The task is to find, among 12 crystals that contain nickel, a crystal whose maximum zone-centre phonon frequency without LO shift is 235.69 cm⁻¹ within 8.00 cm⁻¹. Each candidate is calculated in turn with PET-OMat-S, using UPET. The known mean atomic masses of the candidates are these.

| candidate | mean atomic mass (u) |
|---|---|
| NiPdGe (P6_3/mmc) | 79.25 |
| Mn2Ni2N (Cmmm) | 48.25 |
| Ni3CuAu2Sn6 (P-3m1) | 112.15 |
| AlCoNiPt (Pmmm) | 84.92 |
| Fe3Co2Ni (P-3m1) | 57.35 |
| Ni3Pt3Sb2 (P-4m2) | 125.60 |
| NiPt2Re (P4/mmm) | 158.77 |
| Co2NiPtSi8 (R3m) | 49.69 |
| NiAgIr2 (P3m1) | 137.75 |
| NiAuSn (I4/mmm) | 124.79 |
| V2NiPdSi2 (R3m) | 53.86 |
| Fe5Co6NiPt2 (P4mm) | 77.26 |

For crystals that contain nickel, earlier results indicate that the maximum zone-centre phonon frequency without LO shift is mostly lower where the mean atomic mass is higher. We let this steer the search.

For the first candidate, Fe3Co2Ni, we obtain a maximum zone-centre phonon frequency without LO shift of 252.98 cm⁻¹.

Since the value is too high, we choose Fe5Co6NiPt2, with a higher mean atomic mass of 77.26 u, and obtain 278.64 cm⁻¹.

The value for Fe5Co6NiPt2 lies further from the target than before. The mean atomic mass is evidently not all that counts, and we proceed. To bring the value down, we move to AlCoNiPt, whose mean atomic mass of 84.92 u is higher. Its result is 305.53 cm⁻¹.

Contrary to the rule of thumb, AlCoNiPt takes us further from the target. Clearly the mean atomic mass does not settle the matter alone, and we continue. To bring the value down, we move to Ni3CuAu2Sn6, whose mean atomic mass of 112.15 u is higher. Its result is 241.69 cm⁻¹.

The answer is Ni3CuAu2Sn6, which gives 241.69 cm⁻¹. This took four runs.